**Searching among crystals of three elements for a target bulk modulus**

We search 9 crystals of three elements for one with a bulk modulus of 76 GPa to within 4 GPa. Candidates are calculated one after another using PBE in CP2K 2026.2.

Values of the volume per atom are already available for all candidates from earlier calculations and are summarized in the following table.

```
candidate,structure,volume per atom (Å³)
LaSnPb2,P4/mmm,30.368
BaMoO3,cubic perovskite,13.664
AlGaBi2,P4/mmm,26.237
LaYCl6,P-6,25.801
ZnCdSe2,R3m,26.846
Pb2SeS,Pmn2_1,28.827
LaLuO3,P6_3/mmc,16.495
AlInCu2,P2/m,16.419
Cs2HfI6,Fm-3m,47.665
```

Among crystals of three elements, a larger volume per atom has mostly gone together with a lower bulk modulus in earlier results, and the choice of candidates is guided by this.

For Pb2SeS, the first candidate, the bulk modulus comes out as 43 GPa.

Because this is too low, the search moves to LaYCl6, a crystal with a smaller volume per atom of 25.801 Å³. Its result is 35 GPa.

The result for LaYCl6 moved away from the target, against the rule of thumb, so the volume per atom is not all that counts. The search continues. With the result below the target, we continue with AlInCu2, whose volume per atom is smaller at 16.419 Å³. It gives 78 GPa.

The search thus ends with this crystal, which meets the target within the tolerance.